## Finding the pressure that sets the electronic permittivity of MoS2 (P6_3/mmc)

At which pressure does the electronic permittivity of MoS2 (P6_3/mmc) reach 13.16, within 0.05? Calculations with PBE+D3(BJ) in VASP 6.6.1 answer this. The choice of setting is limited to 0, 1.5, 3 and 4.5 GPa.

The calculation at 3 GPa comes first. It gives 13.52. Too high, and one run gives no direction. A second run follows at 1.5 GPa. It gives 13.17. This is within the tolerance of the target value. We stop here after two runs.